Among 12 aluminium-doped crystals, one is sought whose substitution energy equals 2.30 eV to within 0.20 eV. Calculations with PBEsol in the unnamed plane-wave code are made for a single candidate at a time.

The change in volume per atom of each candidate is known from earlier calculations and is listed below.

| candidate | crystal structure | defect | change in volume (%) |
|---|---|---|---|
| Mg2Pd3Si | R-3m | Al-doped, cell of 24 atoms | 0.809 |
| NbB | Cmcm | Al-doped, cell of 28 atoms | 3.139 |
| Si3CO8 | C2 | Al-doped, cell of 48 atoms | 1.640 |
| Cd3Cu2Sn3O8 | C2 | Al-doped, cell of 32 atoms | -0.300 |
| GaIn3P4 | Amm2 | Al-doped, cell of 32 atoms | 0.034 |
| MgZn2O3 | I-4m2 | Al-doped, −2.4% biaxial strain in the (001) plane, cell of 30 atoms | -0.117 |
| Ge3N4 | P31c | Al-doped, cell of 28 atoms | 0.323 |
| CaPd5Se | P4/mmm | Al-doped, cell of 28 atoms | -1.959 |
| CdP2 | Pna2_1 | Al-doped, cell of 24 atoms | -1.541 |
| Si9Ge | R3m | Al-doped, cell of 40 atoms | 0.644 |
| SiGeSn2O8 | Imm2 | Al-doped, cell of 48 atoms | -1.739 |
| YSc2Ga2N5 | R-3m | Al-doped, cell of 30 atoms | -0.608 |

Among aluminium-doped crystals, a larger change in volume per atom has mostly gone with a higher substitution energy in earlier results. This trend is used to choose which candidate to try. A first calculation, for Al-doped SiGeSn2O8, returns -1.97 eV. With the value below the target, a candidate with a larger change in volume per atom is needed, and Al-doped Si3CO8 (1.640 %) gives 2.23 eV. The result is within tolerance of the target, which identifies this as the crystal sought.